Locating a wanted formation energy among crystals that contain aluminium

Which of 13 crystals that contain aluminium has a formation energy of -1.43 eV/atom, within 0.10 eV/atom? The formation energy is calculated with PBE in VASP, one candidate at a time. Values of the mean nearest-neighbour distance for all candidates come from earlier calculations and are shown here.

| candidate | structure | mean nearest-neighbour distance (Å) |
|---|---|---|
| CaAl8CdCo2 | Cmmm | 2.5294 |
| Lu2ScAlO6 | P4/mmm | 2.0312 |
| Al8P7N | R3m | 2.2892 |
| La2VAlO6 | P4/mmm | 2.0700 |
| YSc2AlN4 | Cmme | 2.2147 |
| TiNbAl2Cu4 | P4/mmm | 2.6131 |
| Al3InSb4 | Pmm2 | 2.7156 |
| Al4BiAs3O12 | R3m | 1.8560 |
| Al2SiO5 | Pnma | 1.6914 |
| Al2CoNiRu | I4mm | 2.4828 |
| Al2CoNi | Pm | 2.4782 |
| Al4NiAg3 | R3 | 2.5678 |
| AlGa3InN5 | R3m | 1.9636 |

Earlier results for crystals that contain aluminium show that those with a larger mean nearest-neighbour distance mostly have a higher formation energy. This guides the choice of the next candidate.

The first result is that of Al3InSb4: -0.15 eV/atom.

This is too high, so a crystal with a smaller mean nearest-neighbour distance is next: Al8P7N, whose mean nearest-neighbour distance is 2.2892 Å. It gives -0.59 eV/atom.

The result is too high. Turning to a smaller mean nearest-neighbour distance, the next candidate is La2VAlO6 (2.0700 Å), which gives -3.10 eV/atom.

According to a straight line through the last two results, a mean nearest-neighbour distance of about 2.2158 Å should meet the target. The closest of the remaining crystals is YSc2AlN4, with 2.2147 Å, which gives -1.49 eV/atom.

With this, the search has found the crystal it was looking for after four runs.